Which of 9 crystals of four elements has a minimum direct gap of 0.666 eV, within 0.040 eV? Calculations with LDA in Elk 10.4.9 are run for one candidate at a time. All calculations start from structures that had been relaxed with rev-vdW-DF2. The following table gives the known mean atomic mass of each candidate.

```
candidate    structure  mean atomic mass (u)
WMoTe2Se2        P-6m2                115.49
WMoSe2S2          P3m1                 83.64
ScInAsCl           R3m                 67.54
AgBiHN             R3m                 82.97
Pb4TeSeS2         Pmm2                137.44
ScGe2SbSe5        P3m1                 78.54
ScGe2SbTe5        P3m1                105.55
Ge2Sn2TeSe3         Pm                 93.40
W3MoTe4Se4        P3m1                122.81
```

Among crystals of four elements, a higher mean atomic mass mostly goes with a smaller value of the minimum direct gap, according to earlier results. The search uses this relation. WMoTe2Se2 is calculated first. The result is 0.787 eV. The value exceeds the target, so the search moves to a higher mean atomic mass. The next candidate, W3MoTe4Se4, has 122.81 u. It yields 0.652 eV. This crystal is therefore the one sought, and the search ends.